## Finding the pressure at which HgSiO3 (C2/m) reaches a target band gap

For HgSiO3 (C2/m), we look for the pressure that gives a band gap of 0.52 eV within 0.01 eV. Each run is a calculation with PBE in GPAW. Only the settings 0, 2, 4 and 6 GPa can be used in the calculations.

We begin at 6 GPa and obtain 0.60 eV. An initial value above the target, obtained at the limit of the range, left settings on only one side to try. Next was 2 GPa: 0.52 eV. This agrees with the target of 0.52 eV within the tolerance, which concludes the search after two runs.